Using MACE 0.3.16 with MACE-MPA-0, we search for the strain along [001] under uniaxial stress at which the volume per atom of FeCo3Ni3Pt (P-4m2) equals 11.765 Å³, allowing 0.004 Å³. Runs can be performed at -0.8, 0, +0.8 and +1.6 %, but not at any intermediate setting.

A first run at 0 % gives 11.787 Å³.

Because stretching a crystal usually gives it more volume, a value that is too high points toward -0.8 %. That run gives 11.766 Å³. This is within the tolerance, so the search ends here after two runs.